Search over pressure for a target minimum direct gap in GaCuO2 (R-3m)

At which pressure does the minimum direct gap of GaCuO2 (R-3m) come to 3.42 eV, within 0.03 eV? GLLB-SC calculations in GPAW were used to find out. The geometries used were taken from prior relaxations with PBEsol. Runs were possible only at 0, 5, 10, 15 and 20 GPa.

Run one was done at 0 GPa and gave 2.97 eV. Since the first run was already at the limit of the range and gave too low a value, the remaining settings all lay in one direction. 5 GPa was selected next. Result: 3.13 eV. By linear estimate from the two latest runs, the target lay near 14.1 GPa. The next run used 15 GPa and gave 3.40 eV. The result met the target of 3.42 eV within the tolerance, so no further runs were made.